The task is to bring the density of SnGeSiC (P3m1) to 5.04 g/cm³, within 0.02 g/cm³, by changing the biaxial strain in the (0001) plane. Each run is an optB88-vdW calculation in CP2K. The choice is limited to -3, -2, -1 and 0 %. A run at a setting in between is not possible.

At -1 %, the first run gives 5.08 g/cm³.

The last run gives a value that is too high. The next setting follows from the fact that stretching a crystal usually lowers its density. It is 0 %, and it gives 4.98 g/cm³. We end with the pair -1 % and 0 %. They are neighbours, and their results lie on either side of 5.04 g/cm³. Neither is within the tolerance. The closer one is -1 %, at 5.08 g/cm³. Along a straight line between the two results, the target would be reached at about -0.6 %.